The task is to find which of 11 crystals that contain antimony has an effective hole mass of 0.497 mₑ, to within 0.040 mₑ. We work through the candidates one by one. The calculations use PBEsol in VASP.

For each candidate, the minimum direct gap is already known from earlier calculations. The table shows these values.

| candidate | structure | minimum direct gap (eV) |
|---|---|---|
| Nb2SbAsO8 | P1 | 1.994 |
| Al2Ga4SbAs4P | C2 | 0.566 |
| CoSbS | P2_13 | 0.697 |
| In3SbS3 | R3c | 1.066 |
| AlGa3SbP3 | R3m | 0.426 |
| BiSbS3 | C2 | 1.125 |
| LiBeSb | P4/nmm | 0.796 |
| Ca3SbCl3 | Pm-3m | 1.648 |
| NaSbTeSe | P3m1 | 0.326 |
| Li2PbSb2O7 | I4/mmm | 1.109 |
| Al3Ga2In2Sb7 | I-4m2 | 0.405 |

Earlier results for crystals that contain antimony show a trend. Those with a larger minimum direct gap mostly have a larger effective hole mass. I used this to choose the next candidate.

For In3SbS3, the first candidate, we get 0.703 mₑ. That value is too high. We move to a smaller minimum direct gap and take CoSbS, whose minimum direct gap is 0.697 eV. The result is 0.481 mₑ. The value is close enough to 0.497 mₑ. This crystal is the answer.